Which pressure gives Ru (hcp) the density we want?

Calculations with PBE, run in VASP 6.6.1, are used here to find the pressure that brings the density of Ru (hcp) to 12.352 g/cm³ within 0.030 g/cm³. The calculations can only be run at a fixed set of settings: 0, 4, 8 and 16 GPa.

Starting at 0 GPa, the calculation gives 12.197 g/cm³. The result so far is too low, and physics points the way: pressure raises the density. Moving accordingly to 4 GPa gives 12.349 g/cm³. This lands close enough to the target of 12.352 g/cm³, and the search stops there.